Using PBE in VASP, we search for the pressure that brings the density of GeAs2Te3S (Imm2) to 5.654 g/cm³, accepting any result within 0.030 g/cm³. We can run the calculation at 0, 1, 2 and 3 GPa, but not at settings between these values.

The search begins at 0 GPa, with a result of 5.437 g/cm³. Our current value was too low. Physics helps here: pressure raises the density. That fixes the side of the next setting, 2 GPa, and the run there gave 5.717 g/cm³. With the target lying between the results at 0 GPa and 2 GPa, the next setting is 1 GPa, and it yields 5.588 g/cm³. We stopped here with no setting inside the tolerance. The results for 1 GPa and 2 GPa, two neighbouring settings, lie on either side of 5.654 g/cm³. The closest is 2 GPa with 5.717 g/cm³, and a straight line between the two points reaches the target near 1.5 GPa.

Here is the full list of runs described in this section, in the order in which they were carried out.

```
pressure (GPa)  density (g/cm³)
0                         5.437
2                         5.717
1                         5.588
```